A target band gap among crystals that contain cadmium

This search goes through 12 crystals that contain cadmium one at a time, calculating the band gap with PBE in Quantum ESPRESSO 7.5, until one reaches 0.571 eV within 0.070 eV.

The mean atomic mass is already known for each candidate:

<table>
<tr><th>candidate</th><th>structure</th><th>mean atomic mass (u)</th></tr>
<tr><td>CdZnS2</td><td>P6_3mc</td><td>60.48</td></tr>
<tr><td>Ca2CdGeO5</td><td>Pmm2</td><td>38.35</td></tr>
<tr><td>Zn2Cd3Se3S2</td><td>Cm</td><td>76.90</td></tr>
<tr><td>Cd3SiO</td><td>Pm-3m</td><td>76.26</td></tr>
<tr><td>MgCd3Se4</td><td>Amm2</td><td>84.68</td></tr>
<tr><td>Cd4Hg4Te6SeS</td><td>Pmm2</td><td>133.04</td></tr>
<tr><td>Cd4TeSeS2</td><td>R3m</td><td>90.04</td></tr>
<tr><td>Li2Nb2CdO7</td><td>I4/mmm</td><td>35.34</td></tr>
<tr><td>Cd3Te2S</td><td>I-4m2</td><td>104.08</td></tr>
<tr><td>MgCd2O3</td><td>Imm2</td><td>49.52</td></tr>
<tr><td>MgCd2Sn3O6</td><td>P3m1</td><td>58.44</td></tr>
<tr><td>CdW2SnO8</td><td>P2</td><td>60.57</td></tr>
</table>

Among earlier results for crystals that contain cadmium, those with a higher mean atomic mass mostly have a smaller band gap, which guides the choice here.

1. Starting with Cd3SiO, we obtain 0.000 eV.
2. The value is too low, so the next candidate, MgCd2O3, has a lower mean atomic mass (49.52 u). It yields 0.526 eV.

This crystal matches the target of 0.571 eV, and the search stops.